My goal was a density of 6.59 g/cm³ for Sr2HfTiO6 (P4/mmm), within 0.02 g/cm³, by adjusting the biaxial strain in the (001) plane. I did the calculations in UPET 0.3.1 at the PET-OMAD-S level. The settings available to me are -2, -1, 0, +1 and +2 %, and nothing in between.

I started at 0 % and got 6.48 g/cm³. The value so far was too low. Since stretching a crystal usually lowers its density, I knew which side to go to, and the next run at −1 % gave 6.58 g/cm³. This meets the target of 6.59 g/cm³ within the tolerance, and I ended the search after two runs.